## Setting the biaxial strain in the (100) plane for a given band gap of W2Se3S (C2/m)

It is to be determined at which biaxial strain in the (100) plane a band gap of 0.86 eV ± 0.02 eV is obtained for W2Se3S (C2/m). vdW-DF-cx calculations are run in SIESTA for this. The calculations were done on structures that had previously been relaxed with r2SCAN+D3(BJ). No settings other than 0, +1, +2 and +3 % are accessible for the runs.

First, 0 % is tried. This gives 0.96 eV. Too high a value was returned by the first run, made at an extreme setting. This left settings on a single side, of which +2 % was taken next. It gave 0.71 eV.

Linear estimation from the last two runs points to about +0.8 %, so +1 % is used as the nearest setting. This yields 0.87 eV. The target of 0.86 eV is reached within the tolerance. No further settings were tried.